# Tuning the density of BaZr2PbO6 (Amm2) by pressure

This entry seeks the pressure at which BaZr2PbO6 (Amm2) has a density of 7.27 g/cm³. A deviation of 0.03 g/cm³ is accepted. The runs use PBEsol in CP2K 2026.2. Runs are available only at the following settings: 0, 3, 6, 9 and 12 GPa.

Run one is at 9 GPa. It gives 7.40 g/cm³.

It is known that pressure raises the density. The value reached so far is too high. The next run therefore uses 6 GPa. Its result is 7.28 g/cm³.

The result matches the target of 7.27 g/cm³ within the tolerance. The search stops after two runs.